We wanted to find the strain along [010] under uniaxial stress at which the transverse strain of Al3GaIn2P6 (Cm) came to -0.52 %, within 0.05 %, and answered this with PBEsol calculations in VASP. Runs could be carried out only at -2, -1, +1 and +2 %, so the search was restricted to these settings.

We began at -1 % and obtained 0.26 %. The result so far was too high. Since a crystal that is stretched in one direction usually shrinks across it, the next run used +1 %, which gave -0.27 %.

Treating the last two results as lying on a straight line gave an estimate of about +1.9 %, so the next run was made at +2 %, yielding -0.54 %. With the result inside the tolerance around the target of -0.52 %, the search finished after three runs.